At which biaxial strain in the (001) plane does TiAl6W (P4/mmm) have a volume per atom of 15.03 Å³, to within 0.03 Å³? We address this with PBE calculations in VASP. Calculations could be carried out at -2.4, -1.6, -0.8 and 0 % and at no other settings.

Run one is at −2.4 %, with a result of 14.85 Å³. The value obtained so far is too low. Since stretching a crystal usually gives it more volume, the search moves to −0.8 %. This run gives 15.24 Å³.

Fitting a straight line to the last two runs points to about −1.66 %. We take −1.6 % as the nearest option. The result is 15.04 Å³. The result is within the tolerance. No further runs are needed.

The runs described above are summarised here in the order in which they were performed.

```
strain (%)	volume per atom (Å³)
-2.4	14.85
-0.8	15.24
-1.6	15.04
```